We calculate the density of 12 crystals that contain aluminium with PBE in the unnamed plane-wave code, one candidate at a time, until one comes within 0.3 g/cm³ of 6.3 g/cm³.

Each candidate's mean atomic mass is available from the outset and is listed below.

```
candidate  structure  mean atomic mass (u)
ScAl3N4       Pmn2_1                 22.74
ScAl3           Immm                 31.48
Al2O3       corundum                 20.39
Al3Ga3N2       P-3m1                 39.77
Zn4Al3Si9         P1                 37.20
Ca2Al2O       P6/mmm                 30.02
Ta2AlN3         P3m1                 71.82
Al4W5Mo7          Cm                106.17
AlP2          I4/mmm                 29.64
Al6FeCo5      P4/mmm                 42.70
AlO            P-3m1                 21.49
Al3GaIr       P4/mmm                 68.58
```

The search draws on a trend seen in earlier results for crystals that contain aluminium: a higher mean atomic mass mostly comes with a higher density.

To begin, we calculate ScAl3N4 and obtain 3.3 g/cm³. Since we fell short, the next choice is Al6FeCo5, with a higher mean atomic mass of 42.70 u. Its result is 6.1 g/cm³. The result lies within the tolerance, which makes this crystal the answer.